For NaLiIn4Ag2S8 (C2), the task is to find the biaxial strain in the (001) plane at which the minimum direct gap equals 1.18 eV to within 0.01 eV. The runs below are PBE calculations done in VASP. Note the two steps: the structures were relaxed with PBEsol, and the properties were calculated afterwards with a different method. You may choose only among 0, +1.5, +3 and +4.5 %, since no other settings can be run.

A first calculation at 0 % yields 1.21 eV.

The first run used a setting at one end of the range, and its value came out too high. Only settings on one side remain, so the next run uses +1.5 %. It gives 1.19 eV. That is close enough to 1.18 eV, and no further runs are needed.